This section determines the thickness of a film with (11-20) faces for which the work function of SrAlGa (P-6m2) is 3.526 eV within 0.030 eV. All runs use PBEsol in GPAW 26.7.0. Runs are available at 4.4, 6.6, 8.7 and 10.9 Å and at no intermediate or further settings.

A first run at 4.4 Å results in 3.112 eV. With the first run at the edge of the range giving too low a value, the search could only move in one direction. 8.7 Å was therefore used next and gave 3.606 eV.

The target lies between the results at 4.4 Å and 8.7 Å, so the next run is at 6.6 Å, between them. It gives 3.533 eV. The result is within the tolerance, which ends the search. In total, three runs were needed.